We look for the biaxial strain in the (001) plane at which SiGeO4 (Cmmm) has a minimum direct gap of 2.54 eV, within 0.02 eV, using PBE calculations in VASP. Calculations are available only at the following settings: -1.5, -0.75, 0, +0.75 and +1.5 %.

The search begins at 0 %, with a result of 2.70 eV. The result exceeds the target. A second run at +0.75 %, needed to find the direction, yields 2.61 eV. The linear estimate from the last two runs is about +1.33 %. We take +1.5 %, the nearest setting available, and obtain 2.54 eV. This lies within the tolerance of the target, so the search ends after three runs.